Target: a Fermi velocity of 4.77 ×10⁵ m/s for ZnNi (CsCl type), within 0.03 ×10⁵ m/s. Setting: strain along [001] under uniaxial stress. Method: PBE in Quantum ESPRESSO. Calculations are available only at -3.6, -2.4, -1.2 and 0 %.

A first run at 0 % yields 4.70 ×10⁵ m/s. The search began at an end of the available settings. That result falls short of the target. The next candidate is -1.2 %, on the only side left. It yields 4.77 ×10⁵ m/s. The result lies within the tolerance. The search ends after two runs.